Suppose we need a maximum zone-centre phonon frequency without LO shift of 694.22 cm⁻¹, within 6.00 cm⁻¹, and have 11 crystals with the zinc-blende structure to choose from. Using SevenNet-l3i5 in SevenNet, we calculate the maximum zone-centre phonon frequency without LO shift of one candidate after another. From earlier calculations we already know the bulk modulus for each candidate:

```
candidate  bulk modulus (GPa)
SiGe                    79.08
InP                     64.50
SiC                    196.50
ZnS                     69.85
ZnSe                    58.11
GaP                     72.64
GaAs                    60.50
AlAs                    64.46
CdS                     53.30
InSb                    37.68
GaSb                    24.53
```

Among crystals with the zinc-blende structure, a higher bulk modulus mostly goes with a higher maximum zone-centre phonon frequency without LO shift, according to earlier results. This helps us choose.

1. Candidate one is ZnSe, and its maximum zone-centre phonon frequency without LO shift is 185.92 cm⁻¹.
2. Too low. We pick a crystal with a higher bulk modulus, SiC (196.50 GPa), and get 694.11 cm⁻¹.

So this is the crystal we wanted, found after two runs.